Aim: among 12 crystals that contain tungsten, find one with a minimum direct gap of 1.77 eV (tolerance 0.04 eV). Each candidate is calculated in turn with r2SCAN+rVV10, using VASP. All crystal structures had first been relaxed with rVV10. Candidates with their known mean atomic mass:

```
candidate   structure  mean atomic mass (u)
WMo3Te6Se2       P3m1                116.27
WMo3O12            Pm                 41.48
W4Te5S3          P3m1                122.46
WS2          P6_3/mmc                 82.65
WSe2         P6_3/mmc                113.93
WTe2         P6_3/mmc                146.35
WTeSe          P6_3mc                130.14
WMo3S12            Pm                 53.53
WMoTe2S2         P3m1                 99.85
WTeSe           P-3m1                130.14
WO2          P6_3/mmc                 71.95
WMoTe4          P-6m2                131.70
```

Past results for crystals that contain tungsten: where the mean atomic mass is higher, the minimum direct gap is mostly smaller. Choosing candidates on that basis.

Started with WMo3O12. Its minimum direct gap comes out at 2.66 eV. That is above the target. Moved to a higher mean atomic mass with WMoTe2S2, at 99.85 u. Result: 1.23 eV. The last two results, joined by a straight line, meet the target at a mean atomic mass of about 77.81 u. Of the remaining crystals, WS2 (82.65 u) is closest. It gives 1.79 eV. This crystal meets the target of 1.77 eV. Search ended after three runs.